### Finding the pressure that gives AlRu2Mo (Heusler) a chosen mean nearest-neighbour distance

To find the pressure at which AlRu2Mo (Heusler) has a mean nearest-neighbour distance of 2.626 Å within 0.002 Å, runs at several settings are calculated with revPBE in GPAW. Calculations are available only at 0, 3, 6 and 9 GPa.

Starting at 3 GPa, the result is 2.647 Å. The value found up to this point is too high. Pressure usually brings the atoms closer together, so the search moves to 6 GPa, where the result is 2.636 Å. A linear estimate from the two latest runs gives about 8.7 GPa. Running at 9 GPa, the closest available setting, yields 2.626 Å. The result is within the tolerance, and with that the search is complete after three runs.